The question is at which biaxial strain in the (110) plane the minimum direct gap of ZrGeO4 (I-4m2) reaches 4.68 eV, within 0.06 eV. I answered it with HSEsol calculations in the unnamed plane-wave code. Before these calculations, the structures had been relaxed with LDA. Calculations can only be done at 0, +1.5, +3 and +4.5 %.

I started at +1.5 %, which gives 5.07 eV.

The value is above the target. With a single point the direction is unknown, so I tried 0 % next, which gives 5.34 eV.

Linearly, the last two runs point to about +3.7 %. The nearest setting is +3 %, and the calculation there gives 4.79 eV.

The direction was right, but the step was too small. Going further to +4.5 % gives 4.50 eV.

The search ends without a match. The results for +3 % and +4.5 %, which are adjacent settings, bracket 4.68 eV, yet both miss the tolerance. Best is +3 % with 4.79 eV, and interpolating linearly gives about +3.6 %.